The aim is to identify which of 14 crystals of space group R-3c that contain oxygen has a minimum direct gap of 3.58 eV, within 0.20 eV. The minimum direct gap is calculated for one candidate at a time with LDA in GPAW. The geometries were taken from an earlier relaxation with PBE. The candidates and their previously known mean atomic masses are as follows.

```
candidate	mean atomic mass (u)
GaBO3	25.71
YCrO3	37.78
MgCO3	16.86
In2O3	55.53
LiNbO3	29.57
LiBiO3	52.78
ZnCO3	25.08
Ga2O3	37.49
Cs6Br4O	103.01
LiTaO3	47.18
Rb6Br4O	77.13
YAlO3	32.78
YGaO3	41.33
Al2O3	20.39
```

Earlier results for crystals of space group R-3c that contain oxygen show that those with a higher mean atomic mass mostly have a smaller minimum direct gap. This is used to guide the choice of candidates.

The search begins with YCrO3, giving 1.29 eV. To bring the value up, the next pick had a lower mean atomic mass. It was MgCO3, whose mean atomic mass was 16.86 u, and the result was 5.49 eV. A straight line through the last two results put the target at a mean atomic mass of about 26.37 u. Of the remaining candidates, GaBO3 came nearest (25.71 u) and gave 3.64 eV. The value falls within the tolerance, so the search was stopped at this crystal.